### Finding the thickness of a film with (001) faces at which FeCo2 (Cmcm) reaches a target net spin moment per atom

At which thickness of a film with (001) faces does the net spin moment per atom of FeCo2 (Cmcm) reach 1.91 μB, within 0.01 μB? Calculations with PBEsol in VASP answer this. Calculations can be done at 4.1, 6.1, 8.1 and 10.2 Å and at no other setting.

At 4.1 Å, the first run gives 2.00 μB. A value that is too high at the outermost setting leaves a single direction open. The search therefore continues with 6.1 Å and obtains 1.96 μB. Moving in the same direction, since the last step did not go far enough, the next run at 8.1 Å yields 1.93 μB. The last change went the right way without reaching the target. Continuing to 10.2 Å gives 1.91 μB. This agrees with 1.91 μB to within the tolerance, and the search is complete.

For reference, the runs are listed below in the sequence in which they were performed.

| thickness (Å) | net moment per atom (μB) |
|---|---|
| 4.1 | 2.00 |
| 6.1 | 1.96 |
| 8.1 | 1.93 |
| 10.2 | 1.91 |